# Searching crystals of space group I4/mcm for a wanted minimum direct gap

Question for this entry: which of the 8 crystals of space group I4/mcm reaches a minimum direct gap of 0.87 eV (within 0.09 eV)? Each candidate gets its own optB88-vdW calculation in CP2K. The mean nearest-neighbour distance for every candidate is known from previous runs. Here they are:

```
candidate,mean nearest-neighbour distance (Å)
SrSnO3,2.1881
KAuF4,2.0848
SrZrO3,2.2116
KBrF4,2.0840
InTlTe2,3.0826
InTlS2,2.7512
KAgF4,2.0766
InTlSe2,2.8766
```

From what I have seen before for crystals of space group I4/mcm, the minimum direct gap tends to fall as the mean nearest-neighbour distance rises. I pick candidates on that basis.

1. For KBrF4, the first candidate, the result is 3.03 eV.
2. Too high. I moved to InTlSe2, whose mean nearest-neighbour distance is larger (2.8766 Å), and got 0.69 eV.
3. A straight line through the last two results puts the target at a mean nearest-neighbour distance of about 2.8156 Å. Among those left, InTlS2 comes nearest (2.7512 Å), and it gives 0.91 eV.

This is within tolerance, so the search ends here after three runs.